### Locating the biaxial strain in the (10-10) plane that gives Hf5Ge3 (P6_3/mcm) a chosen mean nearest-neighbour distance

The aim is to find the biaxial strain in the (10-10) plane at which the mean nearest-neighbour distance of Hf5Ge3 (P6_3/mcm) reaches 2.7213 Å, to within 0.0010 Å. Calculations with PET-OMat-S in UPET are used for this. The available settings are limited to -1.5, -1, -0.5 and 0 %.

The first run, at -1 %, gives 2.7287 Å. So far the value is too high. It is known that stretching a crystal usually moves its atoms apart. Accordingly, -1.5 % is tried next and gives 2.7210 Å. The result is close enough to the target, and no further runs are needed. Interpolation between the runs puts exactly 2.7213 Å at about -1.481 %.